The task is to find, among 11 films with (111) faces that contain gold, a crystal whose surface energy is 0.663 J/m², within 0.040 J/m². Each candidate is calculated in turn with PBEsol as implemented in VASP. Values of the mean nearest-neighbour distance are already available for all candidates from earlier calculations and are summarized in the following table.

```
candidate,crystal structure,film,mean nearest-neighbour distance (Å)
Au(111),fcc,16.5 Å,2.883
Cd3Au(111),Cu3Au type,9.8 Å,2.935
Co3Au(111),Cu3Au type,6.3 Å,2.443
Al2Au(111),antifluorite,17.3 Å,2.585
Ag3Au(111),Cu3Au type,4.7 Å,2.865
NiAu3(111),Cu3Au type,9.1 Å,2.721
AuPd3(111),Cu3Au type,6.8 Å,2.762
LiAu3(111),Cu3Au type,6.9 Å,2.793
Au3Pt(111),Cu3Au type,9.3 Å,2.818
CuAu3(111),Cu3Au type,6.9 Å,2.749
ZnAu3(111),Cu3Au type,11.6 Å,2.820
```

The choice of the next candidate follows a tendency seen in earlier results for films with (111) faces that contain gold, where a larger mean nearest-neighbour distance mostly goes with a lower surface energy. For Ag3Au(111), the first candidate, the surface energy comes out as 1.000 J/m². Because this is too high, the search moves to Cd3Au(111), a crystal with a larger mean nearest-neighbour distance of 2.935 Å. Its result is 0.534 J/m². A linear estimate from the last two results places the target near a mean nearest-neighbour distance of 2.916 Å. The closest remaining candidate is Au(111) (2.883 Å), which yields 0.968 J/m². The search ends here without a match for the target of 0.663 J/m². The results obtained so far, read alongside the guiding rule, indicate that the wanted crystal should have a mean nearest-neighbour distance between 2.883 Å and 2.935 Å. No candidate that remains untried has a mean nearest-neighbour distance in this interval. Of the crystals computed, Cd3Au(111) came closest, with a value of 0.534 J/m².